For Ta2W2MoN5 (C2), the question is which pressure gives a lattice parameter c of 6.439 Å within 0.002 Å. Each run is a PET-OMat-S calculation in UPET 0.3.1. The answer is limited to the computed settings, which are 0, 2, 4, 6 and 8 GPa.

A first calculation at 0 GPa yields 6.481 Å. The last result is too high. As pressure usually shortens the lattice parameters, the next candidate is 4 GPa, whose run gives 6.457 Å. Right direction, not far enough: the next run is at 6 GPa, giving 6.446 Å. The last two results, joined by a straight line, point to about 7.3 GPa. At 8 GPa, the nearest setting, the result is 6.434 Å. The target of 6.439 Å lies between the results for 6 GPa and 8 GPa, which are neighbouring settings, but neither result is within the tolerance. The closest is 8 GPa, with 6.434 Å. A straight line between the two results reaches the target at about 7.2 GPa.